The question was which of 8 crystals of space group I4/mmm had a Fermi velocity of 3.311 ×10⁵ m/s, within 0.500 ×10⁵ m/s. The Fermi velocity was calculated for one candidate at a time with WC in Quantum ESPRESSO 7.5. Below, each candidate is listed with its mean nearest-neighbour distance, taken from earlier calculations.

```
candidate  mean nearest-neighbour distance (Å)
Zr2Zn                                    2.886
Ti2Zn                                    2.735
NbGa3                                    2.670
In                                       3.277
NbPd3                                    2.750
NbGe3                                    2.726
Hf2Zn                                    2.874
Sn                                       3.282
```

Earlier results for crystals of space group I4/mmm showed that those with a larger mean nearest-neighbour distance mostly had a higher Fermi velocity, and this guided the choice of candidates. First, Hf2Zn was taken, giving a Fermi velocity of 3.877 ×10⁵ m/s. The result was too high, so a crystal with a smaller mean nearest-neighbour distance was taken next: NbPd3, whose mean nearest-neighbour distance is 2.750 Å. It gave 4.559 ×10⁵ m/s. For NbPd3, the result departed from the target in spite of its mean nearest-neighbour distance, so the rule of thumb did not fully hold. To bring the value down, NbGa3 was calculated next, its mean nearest-neighbour distance being 2.670 Å and thus smaller. The result was 3.478 ×10⁵ m/s. The search ended here, since this was the crystal that had been sought.